At which biaxial strain in the (0001) plane does the density of Co5Ru (P-3m1) reach 9.860 g/cm³, within 0.020 g/cm³? I answer this with PBE calculations in VASP. The available settings are -3.6, -2.4, -1.2 and 0 %, and I have no runs between them.

The first run, at 0 %, gives 9.526 g/cm³.

Because stretching a crystal usually lowers its density and the current value is too low, the next setting to try is -1.2 %. It gives 9.684 g/cm³.

From a straight line through the last two points, the target should lie at about -2.5 %. The closest setting I can use is -2.4 %, and it gives 9.849 g/cm³.

With this, the search is done. The result is within the tolerance, and it took three runs.